Finding the biaxial strain in the (001) plane that gives KLaZr2O6 (I-42m) the density I want

The aim is to locate the biaxial strain in the (001) plane for which the density of KLaZr2O6 (I-42m) comes to 5.539 g/cm³ within 0.010 g/cm³, using r2SCAN in VASP. We can run the calculation at -3.6, -2.4, -1.2 and 0 % and at no other setting.

At -2.4 %, the first result is 5.627 g/cm³.

The value so far is too high, and since stretching a crystal usually lowers its density, the next setting to try is -1.2 %, which gives 5.542 g/cm³. This is close enough to the target of 5.539 g/cm³, and the search ends after two runs.